The target here is a band gap of 0.225 eV for BN (Fmm2), accepted within 0.100 eV. Runs at different values of the share of N replaced by P are calculated with r2SCAN+rVV10 in VASP 6.6.1 until one meets it. No run can be made at settings other than 0, 25, 50, 75 and 100 %.

At 50 %, the first calculation gives 0.590 eV. The value so far is too high, but one run gives no direction. A second run at 100 % gives 0.251 eV. With this result inside the tolerance, the workflow stops, having used two runs in total.